This section determines the biaxial strain in the (001) plane that brings the volume per atom of Hf5NbC6 (C2/m) to 12.195 Å³ within 0.030 Å³. The calculations use PET-OMAD-S in UPET. The calculations cover only the settings -1.2, 0, +1.2 and +2.4 %.

We start the search at +2.4 %, which gives 12.374 Å³.

So far the value is too high. Given that stretching a crystal usually gives it more volume, the search turns to +1.2 %, where the calculation yields 12.180 Å³.

This lies within the tolerance, and the search ends after two runs.

Interpolation places the setting for exactly 12.195 Å³ at about +1.29 %.